We now ask at which thickness of a film with (11-20) faces the mean nearest-neighbour distance of FePd (R-3m) reaches 2.587 Å, to within 0.001 Å, and we answer this with calculations using EAM in LAMMPS 22 Jul 2025. Here the choice is limited: a run can be performed at 5.4, 6.8, 8.1 and 9.5 Å, and at no other setting.

Our first run is made at 6.8 Å and returns 2.579 Å. We are below the target and need a second point to see which way to go. At 8.1 Å the calculation gives 2.581 Å.

The last step went in the right direction but not far enough, so we move further on, to 9.5 Å. It gives 2.587 Å. The run at 9.5 Å gives 2.587 Å, which meets the target, so we stop here after three runs.